To find the strain along [0001] under uniaxial stress that brings the minimum optical phonon frequency of BaGa2H2 (P-3m1) to 96.8 cm⁻¹ (within 0.7 cm⁻¹), I ran a series of r2SCAN calculations with VASP. The choice is limited to -3, -1.5, 0, +1.5 and +3 %, so any answer has to be one of those.

Starting at -1.5 %, the run gives 101.5 cm⁻¹. Too high, but a single run doesn't show the trend. A second run at 0 % gives 96.9 cm⁻¹. That meets the target within the tolerance, and the search ends here.